# Identification of a crystal with a specified formation energy among crystals that contain mercury

Which of 10 crystals that contain mercury has a formation energy of −0.35 eV/atom, within 0.02 eV/atom? Candidates were calculated one at a time using revPBE+D3(BJ) in CP2K 2026.2. The table below gives the known mean atomic mass for every candidate.

\begin{tabular}{lrr}
\hline
candidate & structure & mean atomic mass (u) \\
\hline
CdHgSeS & R3m & 106 \\
Cd5Hg3Se4S4 & R3m & 100 \\
Cd2HgSe2S & I-4m2 & 103 \\
Zn2Hg2SeS3 & P3m1 & 88 \\
Hg4Te2SeS & Pm & 146 \\
Hg5TeSe4 & I-4m2 & 145 \\
Cd2HgTe2Se & I-4m2 & 127 \\
CdHgTeSe & P3m1 & 130 \\
Hg4Te3Se & P-43m & 158 \\
SrHgPBr & Pmm2 & 100 \\
\hline
\end{tabular}

The choice was guided by earlier results for crystals that contain mercury, among which a higher mean atomic mass mostly went with a higher formation energy.

CdHgSeS was calculated first. Its formation energy came out at −0.38 eV/atom.

The value was below the target. Cd2HgTe2Se followed, with a higher mean atomic mass of 127 u, and yielded −0.35 eV/atom.

This crystal fulfilled the target, −0.35 eV/atom, and the search ended after two runs.